The band gap of crystals that contain silver and the closest match to a target

Which of 10 crystals that contain silver has a band gap of 2.19 eV, within 0.10 eV? The band gap is calculated with PBE in Quantum ESPRESSO 7.5, one candidate at a time. The geometries used here had been relaxed with r2SCAN. The mean atomic mass of the candidates, known in advance, is listed below.

```
candidate   structure  mean atomic mass (u)
Ag9AuBi2         Cmmm                   132
LaAgO2           R-3m                    70
Cs2AgBiBr6      Fm-3m                   106
NbAg           P4/nmm                   100
CuAgSn           I4mm                    97
LaScAg2O4        P2/m                    58
In8Cu2AgAu       P422                   113
KAgBr2          P-3m1                    77
In2Ag9Au         Cmmm                   116
KAgCl2          P-3m1                    54
```

Earlier results for crystals that contain silver show that those with a higher mean atomic mass mostly have a smaller band gap. This guides the choice among the candidates. The search starts with Cs2AgBiBr6, which gives 1.28 eV. Since the value lies below the target, KAgBr2 is chosen next for its lower mean atomic mass of 77 u. It yields 2.26 eV. This crystal meets the target of 2.19 eV within the tolerance and is the one that was looked for.